Problem: at which thickness of a film with (10-10) faces does the mean nearest-neighbour distance of SiC (NiAs type) reach 1.9718 Å, within 0.0010 Å? Calculations with PBEsol in GPAW answer this. Runs can be done only at 4.9, 7.4, 9.9 and 12.4 Å.

Starting at 12.4 Å, the result is 2.0008 Å. At the outermost setting the value was already too high. The remaining settings therefore all lie on one side, and 9.9 Å comes next, giving 1.9939 Å. Since the last step helped but fell short, 7.4 Å comes next. It gives 1.9862 Å. Right direction, too short a step: 4.9 Å is tried next and gives 1.9714 Å. Since this lies within the tolerance of the target value, no further runs are needed.